Which of 10 films that contain indium has an ionisation energy of 5.32 eV, within 0.07 eV? To answer this, PBEsol calculations are run in CP2K 2026.2 on one candidate after another. Before these calculations, the structures were relaxed with a different method, PBE. The band gap of each candidate, known from earlier calculations, is listed in the table below.

| candidate | crystal structure | film | band gap (eV) |
|---|---|---|---|
| Al5In2N7(0001) | – | 15 Å, In at the surface | 0.426 |
| Sc4AlInN6(010) | Cmmm | 6.7 Å | 0.910 |
| InAlN2(110) | I-42d | 8.4 Å | 0.812 |
| In2AsP(110) | I-42d | 8.6 Å | 0.966 |
| InBP2(11-20) | P3m1 | 3.7 Å | 0.859 |
| AlIn4P5(11-20) | R3m | 4.1 Å | 1.915 |
| In3SbAsN(11-20) | P3m1 | 8.3 Å | 0.305 |
| InP(110) | zinc blende | 10.5 Å | 1.014 |
| LiInTe2(110) | I-42d | 9.2 Å | 1.614 |
| Ga2InBiAs2(11-20) | P3m1 | 4.3 Å | 1.194 |

Among films that contain indium, earlier results show that those with a larger band gap mostly also have a higher ionisation energy. This trend guided the choice of candidates.

For InBP2(11-20), the first candidate, the ionisation energy is 5.42 eV.

With the result too high, InAlN2(110) is chosen next for its smaller band gap of 0.812 eV. It gives 5.30 eV.

With this result the search is complete: this crystal is the one that was looked for, and it took two runs to find it.